Question: which share of O replaced by Te gives Li2O (antifluorite) a maximum zone-centre vibration frequency of 721 cm⁻¹, to within 3 cm⁻¹? Runs with VASP at the PBEsol level settle it. We can run at 0, 25, 75 and 100 % and at no other setting.

At 25 %, the starting value is 715 cm⁻¹. That is too low, and one run does not show which way to go, so a second run follows at 0 %. It gives 729 cm⁻¹. The search ends without a match. The target, 721 cm⁻¹, lies between the results for the neighbouring settings 0 % and 25 %, yet both miss it by more than the tolerance. 25 % comes closest, at 715 cm⁻¹. Linear interpolation puts the target near 14 %.